Finding the biaxial strain in the (11-20) plane that gives AlGaIn2O6 (P-6m2) a chosen minimum direct gap

Target: a minimum direct gap of 1.775 eV for AlGaIn2O6 (P-6m2), within 0.020 eV. The setting to vary is the biaxial strain in the (11-20) plane. All runs use PBE in VASP. Only -1.5, 0, +1.5 and +3 % can be used. Other settings are not available for runs.

First run: at 0 %, the value is 1.917 eV. The value is too high. With only one run, the right direction is unclear. The second run, at +1.5 %, gives 1.775 eV. This lies within the tolerance. The search took two runs.